**Setting the volume per atom of EuTiO3 (cubic perovskite) through the strain along [110] under uniaxial stress**

The goal is a volume per atom of 12.23 Å³ for EuTiO3 (cubic perovskite), within 0.01 Å³. We look for the strain along [110] under uniaxial stress that gives it. The runs use PBE in VASP. The catch is that runs exist for -1, 0, +1 and +2 % and for nothing in between.

The search begins at 0 %, which gives 12.12 Å³. Right now we are too low. From physics, stretching a crystal usually gives it more volume. So the next run should use +1 %. That run gives 12.17 Å³. A linear estimate from the last two points puts the target near +2.2 %. We run at +2 %, the closest available setting. That gives 12.23 Å³. This meets the target 12.23 Å³ within the tolerance. No more runs are needed.